**A crystal with a chosen volume per atom among crystals that contain niobium**

Task: among 15 crystals that contain niobium, find one with a volume per atom of 14.0 Å³, within 0.3 Å³. Method: CHGNet 0.3.0. Program: the chgnet package. One candidate per run.

Each candidate's mean atomic mass is already available:

```json
[
  {"candidate": "Nb3Ir", "structure": "Pm-3n", "mean atomic mass (u)": 117.73},
  {"candidate": "NbMoO5", "structure": "Amm2", "mean atomic mass (u)": 38.41},
  {"candidate": "Li2NbVO6", "structure": "R3", "mean atomic mass (u)": 25.37},
  {"candidate": "TaNb3Co8", "structure": "R3m", "mean atomic mass (u)": 77.59},
  {"candidate": "NbO", "structure": "Pm-3m", "mean atomic mass (u)": 54.45},
  {"candidate": "TaNbWMoN4", "structure": "Pmm2", "mean atomic mass (u)": 76.21},
  {"candidate": "NbSnPb2O6", "structure": "P4/mmm", "mean atomic mass (u)": 72.20},
  {"candidate": "NbP", "structure": "WC type", "mean atomic mass (u)": 61.94},
  {"candidate": "NbPS", "structure": "Immm", "mean atomic mass (u)": 51.98},
  {"candidate": "NbSi6C7", "structure": "R3m", "mean atomic mass (u)": 24.68},
  {"candidate": "NbW2", "structure": "Fmmm", "mean atomic mass (u)": 153.53},
  {"candidate": "Ca2TiNbO6", "structure": "P4/mmm", "mean atomic mass (u)": 31.69},
  {"candidate": "Nb2VN3", "structure": "Cm", "mean atomic mass (u)": 46.46},
  {"candidate": "NbO2", "structure": "rutile", "mean atomic mass (u)": 41.63},
  {"candidate": "SrNbO3", "structure": "Pnma", "mean atomic mass (u)": 45.70}
]
```

For crystals that contain niobium, earlier results link mean atomic mass and volume per atom. A higher mean atomic mass mostly comes with a larger volume per atom. The choice below follows this. NbO is calculated first. The volume per atom is 12.9 Å³. The result is too low. Next is a crystal with a higher mean atomic mass: NbSnPb2O6, with 72.20 u. It gives 14.1 Å³. The result is within the tolerance. This crystal is the answer. The search took two runs.